Finding the biaxial strain in the (0001) plane that gives ZrHfSe4 (P-3m1) a chosen minimum direct gap

For ZrHfSe4 (P-3m1), the question is which biaxial strain in the (0001) plane gives a minimum direct gap of 1.74 eV within 0.01 eV. It is answered with HSE06 calculations, run in VASP. The calculations start from structures that had been relaxed beforehand with PBE+D3(BJ). Calculations can be run only at the settings -1, 0, +1 and +2 %, so the answer has to be taken from among these values.

A first run is made at 0 %. It gives 1.71 eV. The value is too low, but one run alone does not show the direction. A run at +2 % follows and gives 1.57 eV.

The change went the wrong way. A run at −1 %, on the other side, follows and gives 1.76 eV. No setting reaches the target of 1.74 eV. The neighbouring settings −1 % and 0 % give results on either side of it, but neither lies within the tolerance. The closer of the two is −1 %, with 1.76 eV. A straight line between the two results crosses the target at about −0.6 %.